# Finding the pressure that gives LaCuNCl (R3m) a chosen lattice parameter c

The question now is at which pressure the lattice parameter c of LaCuNCl (R3m) reaches 20.08 Å, to within 0.01 Å. I answer it with PBE+D3 calculations in CP2K. The runs I have available cover 0, 1.5, 3 and 6 GPa and nothing in between.

The first run, at 0 GPa, gives 20.17 Å.

So far the result is too high, and I know that pressure usually shortens the lattice parameters. That points me to 3 GPa. It gives 20.00 Å.

Drawing a straight line through the last two results, I expect the target near 1.6 GPa. I take the closest available setting, 1.5 GPa, and get 20.08 Å.

The result lies within the tolerance of the target, so I am done after three runs.